In this part I wanted to find out at which pressure the lattice parameter a of Sn3N4 (Fd-3m) reaches 9.0015 Å, within 0.0080 Å. To answer this I ran calculations with r2SCAN in VASP. I could only run the calculations at 0, 3, 6, 9 and 12 GPa.

For a starting point I chose 0 GPa. This gave 9.0460 Å. The value so far was too high. Since pressure usually shortens the lattice parameters, I moved to 3 GPa, which gave 8.9996 Å. That is close enough to the target of 9.0015 Å, and the search ended after two runs.